At which biaxial strain in the (0001) plane does InAg (R-3m) have a density of 9.191 g/cm³? Tolerance 0.020 g/cm³. Runs use PBEsol in SIESTA. We can compute at 0, +1, +2 and +3 % and at no other settings.

At +1 % the value is 9.073 g/cm³.

So far the value is too low. We know that stretching a crystal usually lowers its density. That points to 0 %, which gives 9.189 g/cm³.

That is within the tolerance. We stop here.